Here the biaxial strain in the (111) plane serves as the setting to be tuned. The goal is a density of 13.42 g/cm³ for InAgAuPd (F-43m), within 0.02 g/cm³, as calculated with LDA in VASP. The search is restricted to -1.5, -0.75, 0, +0.75 and +1.5 %, since runs are possible at these settings alone.

A first calculation is made at 0 %. It yields 13.20 g/cm³. It is known that stretching a crystal usually lowers its density. With the current value too low, this fixes the side on which the next setting lies. The run at -0.75 % gave 13.31 g/cm³.

The last two runs suggest, by a linear estimate, a setting of about -1.50 %. The closest available one is -1.5 %. It gives 13.42 g/cm³. With this result, the target of 13.42 g/cm³ is met within the tolerance. The search is complete.